# A wanted volume per atom among crystals that contain zinc

We calculate the volume per atom of 12 crystals that contain zinc one after another, with r2SCAN in the unnamed plane-wave code, until one lands within 0.800 Å³ of 16.588 Å³.

Already known for each candidate is the mean atomic mass, listed here:

| candidate | mean atomic mass (u) |
|---|---|
| Mg2ZnCdO4 (Pm) | 36.30 |
| Mg2ZnCdO4 (P3m1) | 36.30 |
| Zn4Te3S (P-43m) | 84.55 |
| La2ZnCu2Sn (Pc) | 98.17 |
| MgZn7 (P-6m2) | 60.25 |
| Zn2Sn5O7 (C2/m) | 59.74 |
| ZnAlSbTe (R3m) | 85.43 |
| Li2ZnAl (F-43m) | 26.56 |
| MgZn3O4 (C2/m) | 35.56 |
| ZnGa2SiO6 (P4/mmm) | 32.89 |
| ZnCdO2 (Pmn2_1) | 52.45 |
| MgZn2Te3 (Pmm2) | 89.64 |

Earlier results for crystals that contain zinc show a trend: the mean atomic masses and volumes per atom mostly rise together. This trend steers the choice of the next candidate. We start with Li2ZnAl. Its volume per atom comes out as 14.720 Å³. The result stays under the target. The next candidate, ZnGa2SiO6, has a higher mean atomic mass (32.89 u) and gives 9.782 Å³. The rule of thumb fails for ZnGa2SiO6, whose result lies further from the target. Other factors than the mean atomic mass matter too. Since the value is too low, we choose Zn2Sn5O7, whose mean atomic mass is higher at 59.74 u. Its result is 16.359 Å³. This is the crystal sought. The search takes three runs in all.